### A screen of crystals of space group C2/m for a chosen maximum zone-centre phonon frequency without LO shift

We search 12 crystals of space group C2/m for one with a maximum zone-centre phonon frequency without LO shift of 644.73 cm⁻¹ to within 20.00 cm⁻¹. Candidates are calculated one after another using PBEsol in the unnamed plane-wave code.

Values of the mean nearest-neighbour distance are already available for all candidates from earlier calculations and are summarized in the following table.

<table>
<tr><th>candidate</th><th>mean nearest-neighbour distance (Å)</th></tr>
<tr><td>Y6AlGaN8</td><td>2.32</td></tr>
<tr><td>CdSn5Se6</td><td>2.89</td></tr>
<tr><td>Ti5Te2Se2</td><td>2.62</td></tr>
<tr><td>Ti6C5</td><td>2.07</td></tr>
<tr><td>MgP2O6</td><td>1.59</td></tr>
<tr><td>AlWSe4</td><td>2.46</td></tr>
<tr><td>Cr2GaAuO4</td><td>2.00</td></tr>
<tr><td>YSc5N6</td><td>2.21</td></tr>
<tr><td>Ce3SnO8</td><td>2.26</td></tr>
<tr><td>Ag2Mo3</td><td>2.61</td></tr>
<tr><td>LaMg2TaO6</td><td>2.01</td></tr>
<tr><td>Sc3InN4</td><td>2.22</td></tr>
</table>

Among crystals of space group C2/m, a larger mean nearest-neighbour distance has mostly gone together with a lower maximum zone-centre phonon frequency without LO shift in earlier results, and the choice of candidates is guided by this.

We start with Ti5Te2Se2, which gives 307.38 cm⁻¹. Since the result is too low, the next candidate should have a smaller mean nearest-neighbour distance. We choose YSc5N6, with 2.21 Å, and obtain 645.39 cm⁻¹. This value agrees with the target of 644.73 cm⁻¹ within the tolerance, so this crystal is the one looked for.